Finding the biaxial strain in the (100) plane that gives CuAgPdSn (Pm) the wanted volume per atom

Question: at which biaxial strain in the (100) plane does CuAgPdSn (Pm) reach a volume per atom of 16.863 Å³, to within 0.020 Å³? The answer comes from SevenNet-0 calculations run in SevenNet. The available runs cover -2.4, -1.2, 0, +1.2 and +2.4 %, and nothing in between or beyond.

A first calculation at 0 % comes out at 16.744 Å³. The value so far is too low. Since stretching a crystal usually gives it more volume, the next setting to try is +2.4 %, which gives 16.979 Å³. A straight line through the last two runs reaches the target at about +1.2 %. The nearest available setting is +1.2 %, which gives 16.853 Å³. That is within the tolerance, so the search stops here.